For In2AsP (Pm), the share of In replaced by Al giving a formation energy of -0.219 eV/atom (within 0.009 eV/atom) is determined by PBEsol calculations in the unnamed code. Calculations are available only at 0, 16.7, 50, 83.3 and 100 %.

Starting at 16.7 %, the result is -0.238 eV/atom. This is too low, and one run does not show which way to go. A second run at 83.3 % gives -0.439 eV/atom.

The wrong direction was taken. On the other side, 0 % gives -0.195 eV/atom. With the target of -0.219 eV/atom falling between the results for the neighbouring settings 0 % and 16.7 %, and neither within tolerance, the search ends without a match. The best available setting is 16.7 %, giving -0.238 eV/atom. The target would be reached at about 9 % on a straight line between the two.

All runs so far, in chronological order:

| share replaced (%) | formation energy (eV/atom) |
|---|---|
| 16.7 | -0.238 |
| 83.3 | -0.439 |
| 0 | -0.195 |